The question is at which biaxial strain in the (001) plane the band gap of ZrO2 (I4_1/amd) reaches 3.77 eV, within 0.02 eV. Calculations with PBEsol in VASP 6.6.1 answer it. Runs are available only at -1, 0, +1 and +2 %.

The first setting is −1 %. It gives 4.02 eV.

The starting setting was the most extreme one available. Its value exceeded the target. Settings on the far side do not exist, so the search moved the other way. With +1 %, the value is 3.77 eV.

This is within the tolerance of the target, so the search stops.